### Finding the biaxial strain in the (001) plane that gives ZrHfSi2O8 (I-4m2) a target volume per atom

We determine the biaxial strain in the (001) plane at which ZrHfSi2O8 (I-4m2) has a volume per atom of 10.476 Å³. The tolerance is 0.040 Å³. Calculations use PET-OMAD-S as implemented in UPET. Calculations are available only at -4.5, -3, -1.5 and 0 %.

Our first run uses 0 % and returns 10.809 Å³.

The result to date is too high. The next step follows from the fact that stretching a crystal usually gives it more volume. Setting −3 % gives 10.387 Å³.

The target lies between the results at −3 % and 0 %, so the next run is at −1.5 %, between the two. It gives 10.590 Å³.

The target of 10.476 Å³ lies between the results for −3 % and −1.5 %. These are neighbouring settings. Neither result lies within the tolerance. The closest is −3 %, with 10.387 Å³. Linear interpolation reaches the target at about −2.3 %.

The runs described above are collected below in the order performed.

```
strain (%)  volume per atom (Å³)
0                         10.809
−3                        10.387
−1.5                      10.590
```